Among 9 crystals of two elements, a crystal with a band gap of 4.91 eV is sought, with a tolerance of 0.20 eV. Each candidate is calculated in turn, using PBEsol+D3 in GPAW 26.7.0. Before these calculations, all structures were relaxed with r2SCAN+D3(BJ).

Each candidate's mean atomic mass is already available. The values are given below.

```
candidate  structure  mean atomic mass (u)
BeTe           P-3m1                    68
AsI3             R-3                   114
AsS        NiAs type                    53
BeSe           P-3m1                    44
InS            P-6m2                    73
H2O           C222_1                     6
AsS             C2/c                    53
GaSe           P-6m2                    74
BeS            P-3m1                    21
```

Earlier results for crystals of two elements point to a relation between mean atomic mass and band gap. A higher mean atomic mass mostly comes with a smaller band gap. The search is guided by this relation. The first candidate, AsS (C2/c), gives 1.54 eV. A result that is too low calls for a lower mean atomic mass. The candidate H2O has 6 u. It yields 5.64 eV. A straight line through the last two points indicates a mean atomic mass of about 14 u, and BeS, whose mean atomic mass of 21 u is the nearest among the rest, returns 4.97 eV. This value is within the tolerance. The search thus ends after three runs with this crystal.